### Picking from films that contain magnesium by electron affinity

Among 12 films that contain magnesium I want to find one with an electron affinity of 3.48 eV, within 0.08 eV. The electron affinity is computed with LDA in SIESTA 5.4.2 for one candidate after another. Before these calculations, the structures had been relaxed with another method, namely PBE.

For each candidate the band gap is already available from earlier calculations. I list them here.

| candidate | crystal structure | film | band gap (eV) |
|---|---|---|---|
| Mg7Zn2O9(110) | – | 14 Å, Zn at the surface | 1.2 |
| Mg3Se2S(11-20) | P3m1 | 8.3 Å | 2.8 |
| MgSnAs2(110) | I-42d | 4.3 Å | 1.2 |
| MgCd2Te3(11-20) | P3m1 | 9.3 Å | 1.7 |
| MgCd3HgTe5(100) | Imm2 | 7.0 Å | 1.4 |
| MgGeN2(100) | Pna2_1 | 8.3 Å | 1.2 |
| Mg4Te3Se(010) | Cm | 4.5 Å | 3.0 |
| MgZnO2(11-20) | P3m1 | 4.9 Å | 2.2 |
| SrMgF4(010) | Cmc2_1 | 14.7 Å | 6.1 |
| MgO(11-20) | P6_3/mmc | 7.0 Å | 3.1 |
| MgCdTe2(11-20) | P3m1 | 4.6 Å | 2.7 |
| Mg3ZnO4(100) | I4/mmm | 8.5 Å | 2.5 |

Among films that contain magnesium, a larger band gap has mostly gone with a smaller electron affinity in earlier results, so I let that steer the search. Starting with MgSnAs2(110), I get 4.36 eV. Since the value lies above the target, I choose a crystal with a larger band gap. This is Mg3Se2S(11-20) (2.8 eV), which gives 3.60 eV. From a linear estimate based on the last two results, the target should lie near a band gap of 3.1 eV. The closest remaining candidate is MgO(11-20) (3.1 eV). It gives 2.41 eV. Since the value lies below the target, I choose a crystal with a smaller band gap. This is Mg4Te3Se(010) (3.0 eV), which gives 3.15 eV. After four runs, I have to stop the search here. From the results so far and the rule that guided it, the crystal I want should have a band gap between 2.8 eV and 3.0 eV, but none of the candidates I have not yet tried falls in that range. The closest I came was Mg3Se2S(11-20), with 3.60 eV.